# The lattice parameter c of SnSiO4 (P2_1/c) as a function of pressure

We ask at which pressure the lattice parameter c of SnSiO4 (P2_1/c) reaches 5.255 Å, within 0.004 Å, and answer with PET-MAD-S 1.6 calculations in UPET. Runs are available at 0, 2, 4 and 8 GPa and at no other setting.

At 0 GPa, the first calculation yields 5.273 Å. It is known that pressure usually shortens the lattice parameters. As the present result is too high, the search continues with 2 GPa and finds 5.254 Å. This falls inside the tolerance, and no further run is needed. An interpolation between the runs places exactly 5.255 Å at about 1.89 GPa.